## Finding a wanted maximum zone-centre phonon frequency without LO shift among crystals of three elements

Calculations with PBE in the unnamed plane-wave code are run on 9 crystals of three elements, one after the other, until one has a maximum zone-centre phonon frequency without LO shift of 156.92 cm⁻¹ within 20.00 cm⁻¹. For each candidate, the volume per atom from earlier calculations is shown in the table.

| candidate | structure | volume per atom (Å³) |
|---|---|---|
| Cs2RbF3 | I4/mmm | 27.1 |
| HfPtSn | half-Heusler | 21.7 |
| Ge2BC2 | I4/mmm | 12.5 |
| NbCrO4 | Cmmm | 11.0 |
| Ni6Sn2C | P-62m | 12.6 |
| OsAsP | Pmn2_1 | 16.1 |
| MgPbSe2 | P3m1 | 33.0 |
| AlAgTe2 | R-3m | 25.0 |
| Ni2PdSn | Heusler | 14.2 |

Among crystals of three elements, earlier results link a larger volume per atom to a lower maximum zone-centre phonon frequency without LO shift in most cases. We use this to choose. First candidate: OsAsP. Result: 462.70 cm⁻¹. The result exceeds the target. We move to HfPtSn, with a larger volume per atom of 21.7 Å³, and get 165.36 cm⁻¹. This crystal matches the target. No further candidates are needed.